Tuning the ionisation energy of Si (diamond) by thickness of a hydrogen-capped film with (111) faces

At what thickness of a hydrogen-capped film with (111) faces does Si (diamond) have an ionisation energy of 4.914 eV, to within 0.009 eV? I find out with calculations in VASP, using rSCAN. Before these calculations I relaxed the crystal structures with a different method, r2SCAN. For this question I am restricted to runs at 6.3, 9.4, 12.6 and 15.7 Å.

The first run, at 6.3 Å, gives 5.103 eV. I began at an extreme setting, and the value came out too high. That leaves the settings on a single side, and of these I take 12.6 Å next. The result is 4.949 eV.

The change was in the right direction but too small, so I take 15.7 Å next and obtain 4.915 eV. This is within the tolerance, so I stop here.